We searched 17 crystals of four elements for one with an effective electron mass of 0.156 mₑ, to within 0.020 mₑ. Candidates were calculated one after the other with PBE+D3(BJ) in VASP. The crystal structures used here had been relaxed beforehand with PBEsol. The following table lists the minimum direct gap of each candidate, taken from earlier calculations.

| candidate | minimum direct gap (eV) |
|---|---|
| AlGa4SbAs4 (I-4m2) | 0.42 |
| CsRbPb2I6 (P4/mmm) | 1.23 |
| ZnCdSiO4 (Imma) | 1.18 |
| ZnCdGeO4 (Imma) | 0.70 |
| MgZn3TeS3 (P3m1) | 0.41 |
| Al2InSbAs2 (Imm2) | 0.67 |
| Al2Ga3InAs6 (P31m) | 0.48 |
| KCuH2O2 (Pm) | 0.82 |
| RbSeCF3 (P2_1/c) | 3.74 |
| SrCdSbF (P4/nmm) | 0.76 |
| Zn3Hg2SeS4 (R3m) | 0.55 |
| K2NaAlF6 (Fm-3m) | 7.18 |
| KLaSn2O6 (P4/mmm) | 2.05 |
| BaSn2PbO6 (Amm2) | 1.83 |
| MgAg2SiS4 (I-4) | 2.01 |
| AlIn2Sb2P (Cm) | 0.35 |
| Mg2SiSnN4 (I-4) | 2.47 |

In earlier results for crystals of four elements, the minimum direct gap and the effective electron mass mostly rise together, so that a larger minimum direct gap goes with a larger effective electron mass. We use this to pick candidates. We started with SrCdSbF, which gives 0.201 mₑ. This is too high, so the next candidate should have a smaller minimum direct gap. We chose MgZn3TeS3, with a minimum direct gap of 0.41 eV, which gives 0.166 mₑ. The search is complete: this is the crystal being looked for.